To identify which of 12 crystals of space group R-3m has a density of 7.9 g/cm³ within 0.2 g/cm³, we calculate the candidates one at a time with r2SCAN in the unnamed code.

The following table gives the mean atomic mass of each candidate, available before the search.

| candidate | mean atomic mass (u) |
|---|---|
| Li3Zn2 | 30 |
| Mg2InN | 44 |
| RuW | 142 |
| Li2AgGe | 49 |
| HfZn3Ga3 | 83 |
| Co3Pd2Si10 | 45 |
| CuAgSn | 97 |
| Ti3Co4Pt | 72 |
| NaAlO2 | 20 |
| Pb8Te4SeS3 | 146 |
| InSb | 118 |
| GaCuO2 | 41 |

For crystals of space group R-3m, earlier results link a higher mean atomic mass to a higher density in most cases, which directs the search. We start with Li3Zn2, whose density comes out at 3.4 g/cm³. The value falls short of the target, and we choose HfZn3Ga3, whose mean atomic mass is higher at 83 u. It gives 7.8 g/cm³. This crystal therefore matches the target of 7.9 g/cm³, and the search stops after two runs.